Calculations with PBE in VASP 6.6.1 were used to find which of 12 crystals that contain magnesium has a band gap of 1.7 eV, within 0.1 eV. We calculated one candidate at a time. The table below lists the formation energy of each candidate, taken from earlier calculations.

<table>
<tr><th>candidate</th><th>structure</th><th>formation energy (eV/atom)</th></tr>
<tr><td>Li2MgC2O6</td><td>R-3</td><td>-1.982</td></tr>
<tr><td>Mg2ZnGeO4</td><td>R3m</td><td>-1.810</td></tr>
<tr><td>Mg14ZnGa</td><td>Amm2</td><td>-0.019</td></tr>
<tr><td>Mg2CdPb</td><td>Pmm2</td><td>-0.054</td></tr>
<tr><td>Mg3Cd3Cu2O8</td><td>Pmm2</td><td>-1.454</td></tr>
<tr><td>Mg14CdSb</td><td>P-6m2</td><td>-0.047</td></tr>
<tr><td>Mg2Zn2SiGeO8</td><td>Cm</td><td>-2.100</td></tr>
<tr><td>MgZn4Te5</td><td>R3m</td><td>-0.537</td></tr>
<tr><td>MgZnS2</td><td>P3m1</td><td>-1.099</td></tr>
<tr><td>MgZnIn4S8</td><td>F-43m</td><td>-0.708</td></tr>
<tr><td>MgIn4CdO8</td><td>F-43m</td><td>-1.662</td></tr>
<tr><td>Mg2HfGeO6</td><td>Cc</td><td>-2.540</td></tr>
</table>

For crystals that contain magnesium, earlier results indicate that the band gap is mostly smaller where the formation energy is higher. The choice of candidates follows this trend.

Mg2Zn2SiGeO8 was calculated first and gave a band gap of 2.6 eV. With the result above the target, we turned to Mg3Cd3Cu2O8, whose formation energy of -1.454 eV/atom is higher. It yielded 0.0 eV. A straight line through the last two results puts the target at a formation energy of about -1.876 eV/atom. Of the remaining candidates, Mg2ZnGeO4 comes nearest, at -1.810 eV/atom, and it gave 1.7 eV. It is therefore the crystal that was looked for. The search required three runs.